For ZrCS (C2/m), the biaxial strain in the (001) plane is varied until the in-plane stress comes to 2.014 GPa within 0.400 GPa. Runs use VASP with PBE. Runs are possible only at -2, -1, +1 and +2 %.

A first run at +2 % yields 3.603 GPa. So far the value is too high. Given that more stretching needs more tensile stress, -1 % is run next and produces -1.926 GPa.

From a straight line through the last two results, the target lies near +1.1 %. At +1 %, the closest available setting, the result is 1.851 GPa. The tolerance is met, which completes the search after three runs.